We want the mean nearest-neighbour distance of Ba3ZrTi2O9 (Cmmm) to come to 2.131 Å, within 0.001 Å, by changing the biaxial strain in the (001) plane. Calculations with r2SCAN in VASP 6.6.1 show when it does. The choice is limited to -2.4, -1.6, -0.8 and 0 %, the only settings at which runs can be made.

A first run at 0 % gives 2.159 Å. The value is too high. Since stretching a crystal usually moves its atoms apart, the next setting to try is −0.8 %, which gives 2.150 Å. A straight line through the last two runs reaches the target at about −2.49 %. The nearest available setting is −2.4 %, which gives 2.131 Å. That is close enough to 2.131 Å, so we stop.

All runs described so far are collected in the following table in the order of calculation.

```
strain (%)	mean nearest-neighbour distance (Å)
0	2.159
-0.8	2.150
-2.4	2.131
```